Among 12 crystals that contain gallium, we looked for one with a density of 4.1 g/cm³, allowing 0.1 g/cm³, and evaluated the candidates one by one with r2SCAN in VASP. The table gives the known mean atomic mass of every candidate.

| candidate | mean atomic mass (u) |
|---|---|
| Ta2Ga (cubic Laves) | 143.87 |
| GaSb3 (Cu3Au type) | 108.75 |
| Ga4P3N (Cm) | 48.23 |
| Al3GaSb4 (I-42m) | 79.71 |
| Ga2AsN (R3m) | 57.09 |
| Ga4SbP3 (P3m1) | 61.70 |
| Ga4As3P (Pm) | 66.83 |
| Ga4As3P (I-42m) | 66.83 |
| Ga2SbP (P3m1) | 73.05 |
| Ga2AsN (P4/mmm) | 57.09 |
| GaP (Cmcm) | 50.35 |
| GaAl3N4 (P3m1) | 25.84 |

The choice is guided by earlier results for crystals that contain gallium, in which a higher mean atomic mass mostly came with a higher density. The search began with Ga4As3P (I-42m), with a result of 5.0 g/cm³. This is too high, so we turned to a crystal with a lower mean atomic mass: Ga2AsN (R3m), whose mean atomic mass is 57.09 u, gives 5.7 g/cm³. The outcome for Ga2AsN (R3m) runs against the rule of thumb, showing that the mean atomic mass does not account for everything. The search continued. Since the result is too high, we chose GaAl3N4, whose mean atomic mass is lower at 25.84 u, and obtained 4.0 g/cm³. With this the target of 4.1 g/cm³ is met within the tolerance, and this crystal is the answer.